This search asks which of 15 crystals of space group P4/mmm that contain platinum has a net spin moment per atom of 1.99 μB, within 0.06 μB. We calculate the net spin moment per atom with PBE in FLEUR MaX-R8.1, one candidate at a time. The table below shows the density of states near the Fermi level of each candidate, as found in earlier calculations.

```json
[
  {"candidate": "Mn2FePt", "DOS within 0.2 eV of the Fermi level (states/eV per atom)": 0.900},
  {"candidate": "GaFe6Pt", "DOS within 0.2 eV of the Fermi level (states/eV per atom)": 0.866},
  {"candidate": "CoNi6Pt", "DOS within 0.2 eV of the Fermi level (states/eV per atom)": 1.479},
  {"candidate": "Mn4Ni5Pt", "DOS within 0.2 eV of the Fermi level (states/eV per atom)": 0.850},
  {"candidate": "Fe3Co2Pt", "DOS within 0.2 eV of the Fermi level (states/eV per atom)": 0.712},
  {"candidate": "Co2PdPt", "DOS within 0.2 eV of the Fermi level (states/eV per atom)": 1.196},
  {"candidate": "FeNi6Pt", "DOS within 0.2 eV of the Fermi level (states/eV per atom)": 1.242},
  {"candidate": "FePtIr6", "DOS within 0.2 eV of the Fermi level (states/eV per atom)": 1.229},
  {"candidate": "MnFePt6", "DOS within 0.2 eV of the Fermi level (states/eV per atom)": 0.815},
  {"candidate": "AgPtRu4", "DOS within 0.2 eV of the Fermi level (states/eV per atom)": 1.710},
  {"candidate": "Fe2PdPt", "DOS within 0.2 eV of the Fermi level (states/eV per atom)": 0.656},
  {"candidate": "MnFe2Pt3", "DOS within 0.2 eV of the Fermi level (states/eV per atom)": 0.684},
  {"candidate": "Fe6CoPt", "DOS within 0.2 eV of the Fermi level (states/eV per atom)": 0.594},
  {"candidate": "Ni2PdPt", "DOS within 0.2 eV of the Fermi level (states/eV per atom)": 1.517},
  {"candidate": "CoPt", "DOS within 0.2 eV of the Fermi level (states/eV per atom)": 1.131}
]
```

Earlier results for crystals of space group P4/mmm that contain platinum show that those with a higher density of states near the Fermi level mostly have a smaller net spin moment per atom. This guides the choice among the candidates.

We start with Ni2PdPt, whose net spin moment per atom comes out as 0.55 μB. Since the value is too low, we move to a lower density of states near the Fermi level and calculate Fe3Co2Pt (0.712 states/eV per atom), which yields 2.02 μB. The result falls within the tolerance of the target, so this crystal is the one sought, found after two runs.